Looking through crystals that contain aluminium for the right formation energy

The question was which of these 14 crystals that contain aluminium reaches a formation energy of -0.874 eV/atom, give or take 0.060 eV/atom. I worked through them one by one with LDA in ABINIT. The table below lists the volume per atom of each candidate, which I took from earlier calculations.

```
candidate              volume per atom (Å³)
TaAl (Cmmm)                           15.88
ScAl2In3N6 (P31m)                     13.09
Li4Al3GaC4 (P-43m)                     9.47
Al4Ag (I4/mmm)                        15.73
TaAl3 (P4/mmm)                        15.96
Ba2AlGaSi2H2 (Cm)                     19.60
LiAlSi (half-Heusler)                 16.57
Al2PN (R3m)                           14.53
GaAlN2 (Pmn2_1)                       10.60
Al2CuAg (R3m)                         14.46
ScAlPd2 (Heusler)                     15.19
AlGa5N6 (P3m1)                        10.89
AlN (wurtzite)                        10.15
Al2GaN3 (I-4m2)                       10.45
```

For crystals that contain aluminium, previous results suggest that a larger volume per atom tends to mean a higher formation energy, and I picked candidates accordingly.

I began with TaAl and found a formation energy of -0.228 eV/atom. Too high. Next I took AlGa5N6, whose volume per atom is smaller (10.89 Å³), and got -0.985 eV/atom. As the last result was too low, the search moved to a larger volume per atom and took ScAl2In3N6 (13.09 Å³), giving -0.961 eV/atom. That was too low. I tried Al2PN next, with a volume per atom of 14.53 Å³, which is larger, and found -0.832 eV/atom. That makes this the crystal I was after, matching -0.874 eV/atom closely enough.